To find the biaxial strain in the (001) plane at which HgCdSe2 (P-4m2) has a mean nearest-neighbour distance of 2.6941 Å (within 0.0005 Å), calculations were run with PBE using Quantum ESPRESSO 7.5. Calculations exist at -1, -0.5, 0, +0.5 and +1 %. Settings in between were not run.

At +0.5 %, the first calculation gives 2.6968 Å. At this point the value is too high. The search continues on the side given by the fact that stretching a crystal usually moves its atoms apart, which leads to 0 % and a result of 2.6944 Å. The result is within the tolerance, so the search stops here.